Biaxial strain in the (0001) plane needed to reach a target density in La2PN (R-3m)

For La2PN (R-3m), the question is which biaxial strain in the (0001) plane gives a density of 6.41 g/cm³, within 0.02 g/cm³. Calculations with PET-MAD-S 1.6, run in UPET 0.3.1, are used to answer it. Calculations are available only at the following settings: -4.5, -3, -1.5 and 0 %.

At 0 %, the starting point, the result is 6.09 g/cm³. Because stretching a crystal usually lowers its density, a result that is too low tells us which side to search on. The next run uses −3 % and gives 6.30 g/cm³. Drawing a straight line through the last two points gives about −4.6 % for the target. The nearest setting we can use is −4.5 %. It gives 6.42 g/cm³. This meets the target within the tolerance, and the search stops after three runs.